We search for the biaxial strain in the (001) plane that brings the mean nearest-neighbour distance of Ti5Se4 (I4/m) to 2.5897 Å ± 0.0010 Å, using PET-MAD-S 1.6 in UPET 0.3.1. Runs are restricted to -1.5, -0.75, 0, +0.75 and +1.5 %, with no intermediate settings possible.

At -1.5 %, the first calculation yields 2.5765 Å.

Because stretching a crystal usually moves its atoms apart, a value that is too low points to 0 % as the next setting. That run gives 2.6015 Å.

The last two runs, joined by a straight line, point to about -0.71 %. At -0.75 %, the nearest setting available, the result is 2.5892 Å.

That matches the target of 2.5897 Å within the tolerance, and the search stops here.